A search over the share of K replaced by Na for a target volume per atom in KNbS3 (R3m)

Here I looked for the share of K replaced by Na that gives KNbS3 (R3m) a volume per atom of 23.985 Å³, allowing a deviation of 0.030 Å³. All runs used PBE in Quantum ESPRESSO 7.5. One thing to be aware of is that the setting cannot be varied freely. Runs are possible at 0, 33.3, 66.7 and 100 % and at no other values.

A first run at 0 % gives 24.218 Å³. Starting at an extreme setting has a useful consequence here: the value was too high, so every remaining candidate lies on the same side. The next run used 33.3 % and returned 23.990 Å³. This result is within the tolerance, which ends the search.